A search over pressure for a target density of ZrHfNb2Si4 (Pmmm)

The question here is which pressure gives ZrHfNb2Si4 (Pmmm) a density of 7.088 g/cm³, within 0.020 g/cm³. We calculate the density with PET-OMat-S, using UPET 0.3.1. For this question, the available settings are 0, 3, 6 and 9 GPa, and we cannot compute any values in between.

The first run, at 6 GPa, gives 7.237 g/cm³.

The current value is too high, and pressure raises the density. The next setting is therefore 3 GPa. It returns 7.097 g/cm³.

This meets the target of 7.088 g/cm³ within the tolerance, and the search finishes after two runs.